**Searching crystals that contain gold for a given band gap**

The workflow calculates the band gap of 9 crystals that contain gold, one at a time. It stops when a result lies within 0.1 eV of 3.6 eV. The calculations use GLLB-SC in GPAW 26.7.0. The calculations start from structures that had already been relaxed with PBE.

Each candidate's mean atomic mass is available before the search starts. The values are as follows.

\begin{tabular}{lr}
\hline
candidate & mean atomic mass (u) \\
\hline
AlGaAu2S4 (I-4) & 77.36 \\
Li7AuO4 (R-3m) & 25.80 \\
Na5AuSO2 (P4/mmm) & 41.78 \\
Na2YAuCl6 (Fm-3m) & 54.46 \\
AuHO2 (Pmn2\_1) & 57.49 \\
AuSn2BiO6 (Pmm2) & 73.94 \\
CsAu3O2 (P-3m1) & 125.97 \\
AuSn2AsO6 (Pmm2) & 60.53 \\
Au2BiAsO8 (C2) & 67.15 \\
\hline
\end{tabular}

Earlier results for crystals that contain gold show that those with a higher mean atomic mass mostly have a smaller band gap. This guides the choice of candidates. Na2YAuCl6 is calculated first. It gives 3.8 eV. Since the value is too high, the next crystal needs a higher mean atomic mass. AuSn2AsO6 has a mean atomic mass of 60.53 u. Its calculated value is 1.6 eV. The value falls short of the target. A crystal with a lower mean atomic mass is chosen next: AuHO2, at 57.49 u. It gives 2.4 eV. The search is complete, and it did not find the wanted crystal. Its mean atomic mass should fall between 54.46 u and 57.49 u, given the results and the rule used to choose candidates. No remaining candidate falls there. The closest result, 3.8 eV, belongs to Na2YAuCl6. This took three runs in all.